### Selection of crystals of space group Cm that contain sulfur by Debye temperature

Calculations with r2SCAN in the unnamed code are used to search 12 crystals of space group Cm that contain sulfur for a Debye temperature of 170.58 K, within 4.00 K. One candidate is calculated at a time.

Values of the mean nearest-neighbour distance from earlier calculations are available for all candidates and are tabulated below.

<table>
<tr><th>candidate</th><th>mean nearest-neighbour distance (Å)</th></tr>
<tr><td>CdCu2PbTeS3</td><td>2.406</td></tr>
<tr><td>Cu2HgSnTeSeS2</td><td>2.424</td></tr>
<tr><td>Zn2HgSeS2</td><td>2.386</td></tr>
<tr><td>Hg4Se3S</td><td>2.625</td></tr>
<tr><td>Sn4TeSe2S5</td><td>2.634</td></tr>
<tr><td>Hg2SeS</td><td>2.597</td></tr>
<tr><td>Cd3HgTe2SeS</td><td>2.653</td></tr>
<tr><td>GaCdCuS3</td><td>2.314</td></tr>
<tr><td>ZnHg2Te2S</td><td>2.525</td></tr>
<tr><td>Cu2HgSiTeSeS2</td><td>2.316</td></tr>
<tr><td>Cu2HgGeTeSeS2</td><td>2.385</td></tr>
<tr><td>Mg2HgSeS2</td><td>2.486</td></tr>
</table>

Previous results for crystals of space group Cm that contain sulfur suggest that a larger mean nearest-neighbour distance is mostly accompanied by a lower Debye temperature. The next candidate is chosen on this basis. The initial candidate is Hg4Se3S, which gives 144.14 K. With the result too low, a candidate with a smaller mean nearest-neighbour distance is selected, namely ZnHg2Te2S at 2.525 Å. It yields 170.45 K. The search concludes with ZnHg2Te2S, whose value of 170.45 K is within tolerance of the target of 170.58 K.